# Finding the share of Cs replaced by K that gives CsF (rock salt) a chosen Poisson's ratio

This search looks for the share of Cs replaced by K at which the Poisson's ratio of CsF (rock salt) equals 0.279, to within 0.004. All runs are done with PBEsol in Quantum ESPRESSO. Only 0, 25, 75 and 100 % are possible as settings for the runs.

Starting at 25 %, the calculation gives 0.310.

The value lies above the target. Since the direction is not yet known, a second run follows at 100 %. It gives 0.272.

By a linear estimate from the last two runs, the target lies at about 86 %. The next run uses the nearest setting, 75 %, and gives 0.290.

The target of 0.279 lies between the results for 75 % and 100 %, which are neighbouring settings. Neither result is within the tolerance. The closer one is 100 %, with 0.272. A straight line between the two results reaches the target at about 90 %.